At what share of Ga replaced by Al does the maximum zone-centre vibration frequency of Ga2BP3 (Pm) reach 582 cm⁻¹, within 2 cm⁻¹? Calculations with SevenNet-0+D3(BJ) in SevenNet are used to answer this. The available settings are limited to 0, 25, 50 and 75 %.

A first calculation at 75 % gives 606 cm⁻¹.
The value from the first run, at the end of the range, is too high. The search therefore continues on the one remaining side with 50 %, which yields 583 cm⁻¹.
The target value 582 cm⁻¹ is reached within the tolerance, which ends the search.